Calculations with PET-OMAD-S in UPET were used to determine the strain along [110] under uniaxial stress at which GaIn3As4 (P-43m) attains a volume per atom of 26.45 Å³, within 0.03 Å³. Within this study, runs can be made at -4.5, -3, -1.5 and 0 % and at no other setting.

Our initial setting of 0 % gives 26.82 Å³.

At this stage the result was too high. It is known that stretching a crystal usually gives it more volume, so −3 % was chosen next, giving 26.46 Å³. This lies within the tolerance, and the search for 26.45 Å³ ended after two runs.